Which of 8 crystals of space group R3m has a volume per atom of 30.5 Å³, within 0.7 Å³? To answer this, we calculate the volume per atom of one candidate after another with rev-vdW-DF2 in VASP 6.6.1.

For all candidates, the mean atomic mass is known in advance. The values are as follows.

```
candidate	mean atomic mass (u)
SnPbTe3	141.7
ZrSiSnC	62.5
AlGaSbP	62.4
CoIBr	88.6
YScIn2N4	52.4
SiGeAsP	51.7
WMoSeS3	75.8
BAsN2	28.4
```

Earlier results for crystals of space group R3m show that those with a higher mean atomic mass mostly have a larger volume per atom as well. This guides the choice of the next candidate.

The first calculation, for YScIn2N4, yields a volume per atom of 12.9 Å³.

As the result is too low, we proceed to CoIBr, whose mean atomic mass of 88.6 u is higher. The calculation gives 25.6 Å³.

Too low a value calls for a higher mean atomic mass. The next candidate is SnPbTe3, at 141.7 u, and it yields 32.8 Å³.

Consider what the calculations have established. By the guiding rule and the values already obtained, the sought crystal ought to have a mean atomic mass lying between 88.6 u and 141.7 u. Among the candidates not yet examined, none does. The search therefore finds no crystal, and the nearest result remains 32.8 Å³ for SnPbTe3.